# Finding the biaxial strain in the (001) plane at which PbClF (P4/nmm) reaches the wanted band gap

We look for the biaxial strain in the (001) plane at which PbClF (P4/nmm) has a band gap of 4.507 eV, within 0.001 eV. All runs use HSE06@PBE in GPAW. The structures used here had been relaxed with PBE. Calculations can be run at -3, -1.5, 0, +1.5 and +3 % and at no other settings.

At -1.5 %, the first run gives 4.415 eV.
The value is too low. With one run the direction is unknown, so we try -3 %, which gives 4.335 eV.
By a straight line through the last two points, the target lies near +0.2 %. At 0 %, the closest available, the result is 4.504 eV.
The last step went the right way but not far enough, so the next run is at +1.5 %, further on. It gives 4.507 eV.
This is within tolerance of the target, so the search ends.